Question: which of 12 crystals of space group R3m has a volume per atom of 27.30 Å³, within 0.50 Å³? We calculate the volume per atom with r2SCAN+rVV10 in VASP, one candidate at a time.

The table lists the known mean atomic mass of each candidate.

| candidate | mean atomic mass (u) |
|---|---|
| In4GeC2 | 79.4 |
| GeBiSbSe4 | 102.8 |
| ScSbTeSe2 | 90.5 |
| BiAs | 142.0 |
| VBiC2 | 71.0 |
| ScInN2 | 46.9 |
| ZrSi4Ge2C3 | 38.5 |
| GeSb2Te2Se2 | 104.2 |
| YScN2 | 40.5 |
| W4TeS7 | 90.6 |
| Y2Pt2BiSb | 149.8 |
| MgCdS2 | 50.2 |

Among crystals of space group R3m, a higher mean atomic mass has mostly gone with a larger volume per atom in earlier results, so the search uses that. In4GeC2 first. Its volume per atom is 20.47 Å³. Since that is too low, we pick a crystal with a higher mean atomic mass, namely BiAs at 142.0 u. It gives 27.98 Å³. Too high. So next a crystal with a lower mean atomic mass: GeSb2Te2Se2, whose mean atomic mass is 104.2 u. It gives 28.51 Å³. The result for GeSb2Te2Se2 moved away from the target, against the rule of thumb. So the mean atomic mass is not all that counts. The search goes on. Since that is too high, we pick a crystal with a lower mean atomic mass, namely ScSbTeSe2 at 90.5 u. It gives 27.36 Å³. That settles it. This crystal is the one looked for.